**Screening crystals that contain germanium by density**

Which of these 10 crystals that contain germanium has a density of 2.9 g/cm³, within 0.1 g/cm³? We find out by running PBE in VASP 6.6.1 on one candidate at a time.

The mean atomic mass is known for each crystal, and we list it below:

| candidate | structure | mean atomic mass (u) |
|---|---|---|
| Ga2Ge3O | P4/mmm | 62.2 |
| CdGe3 | Cu3Au type | 82.6 |
| GeBr5 | P-62m | 78.7 |
| Zn2GeN2 | P-3m1 | 46.3 |
| Ge2SnTe3 | I4/mmm | 107.8 |
| GeBr5 | P4/mmm | 78.7 |
| Ge2Sn | P4/mmm | 88.0 |
| Si2Ge2P | P6/mmm | 46.5 |
| Tl2Ge | I4_1/amd | 160.5 |
| Si5Ge2 | R32 | 40.8 |

If we look at earlier results for crystals that contain germanium, a higher mean atomic mass mostly comes with a higher density. We choose the next candidate with that in mind.

We try GeBr5 (P-62m) first and find 3.4 g/cm³. That is too high, so we pick a crystal with a lower mean atomic mass: Ga2Ge3O, at 62.2 u, which gives 5.0 g/cm³. The result for Ga2Ge3O moves away from the target, against the rule of thumb, so mean atomic mass is not all that matters. We keep searching. Since we're above the target, we try Zn2GeN2, with its lower mean atomic mass of 46.3 u. It gives 6.1 g/cm³. With Zn2GeN2, we move further from the target instead of closer. So mean atomic mass doesn't decide everything, and we go on. Since we're above the target, we try Si5Ge2, with its lower mean atomic mass of 40.8 u. It gives 2.9 g/cm³. That matches what we want, so this crystal is our answer.